The aim is to find the pressure at which NbW3S8 (P-6m2) has a volume per atom of 17.511 Å³ within 0.020 Å³, using PBE+D3(BJ) calculations in VASP. Runs are available only at 0, 0.5, 1 and 1.5 GPa.

A first calculation at 0 GPa yields 17.663 Å³.

The current value is too high, and pressure lowers the volume per atom. This points to 0.5 GPa as the next setting. It gives 17.502 Å³.

The result matches the target of 17.511 Å³ within the tolerance, so the search stops after two runs.